Selecting from crystals with the rock-salt structure by lattice parameter a

Using VASP 6.6.1 with PBE+D3(BJ), candidates from 13 crystals with the rock-salt structure are calculated one by one until one has a lattice parameter a of 5.96 Å within 0.07 Å. The table below lists the mean atomic mass of each candidate, which is already known.

| candidate | mean atomic mass (u) |
|---|---|
| ZnO | 41 |
| GaAs | 72 |
| LiI | 67 |
| LuTe | 151 |
| CdS | 72 |
| BiTe | 168 |
| LaAs | 107 |
| CuO | 40 |
| InN | 64 |
| ZnSe | 72 |
| CaO | 28 |
| AuSe | 138 |
| KH | 20 |

Earlier results for crystals with the rock-salt structure show that those with a higher mean atomic mass mostly have a larger lattice parameter a. This guides the choice.

For AuSe, the first candidate, the lattice parameter a is 5.42 Å.

Too low. Turning to a higher mean atomic mass, the next candidate is BiTe (168 u), which gives 6.41 Å.

Drawing a straight line through the last two points suggests a mean atomic mass of roughly 154 u, so LuTe (151 u) is next. It gives 5.96 Å.

This crystal is the one sought, matching 5.96 Å. The search ends after three runs.